Which of 13 crystals that contain niobium reaches a density of 11.834 g/cm³, within 0.300 g/cm³? To answer this, I computed the density of one candidate at a time with PBEsol in VASP.

The candidates and their known mean atomic masses are shown in the table below.

| candidate | structure | mean atomic mass (u) |
|---|---|---|
| NbSiGe2Sn2C2 | P3m1 | 65.96 |
| TiNbCo6 | P-6m2 | 61.80 |
| TaNbN2 | P-6 | 75.47 |
| Sr2NbRuO6 | P4/mcc | 46.52 |
| CaMg14Nb | P-6m2 | 29.58 |
| Li2NbOsS6 | R-3 | 48.94 |
| Ti2NbN3 | C2/m | 38.44 |
| Ta5NbN6 | R3 | 90.14 |
| Nb4Co4Sn3Pb | P-43m | 97.56 |
| TaNbN2 | Amm2 | 75.47 |
| TaNbAg2O6 | R32 | 58.56 |
| Ta3Nb4VC4 | P3m1 | 84.45 |
| Nb2ZnCdO7 | C2 | 43.24 |

The choice of candidates was guided by earlier results for crystals that contain niobium, in which a higher mean atomic mass was mostly accompanied by a higher density.

The first candidate was TaNbN2 (P-6), for which I obtained a density of 11.141 g/cm³.

The result lies below the target, which calls for a higher mean atomic mass. I took Ta3Nb4VC4, at 84.45 u, and its calculation gave 10.493 g/cm³.

The result for Ta3Nb4VC4 moved away from the target, contrary to the rule of thumb, so the mean atomic mass is evidently not all that matters. I continued the search nonetheless. With the result too low, I selected Ta5NbN6, which has a higher mean atomic mass of 90.14 u. It yielded 11.679 g/cm³.

This matches the target of 11.834 g/cm³ within the tolerance, so the search ended here after three runs.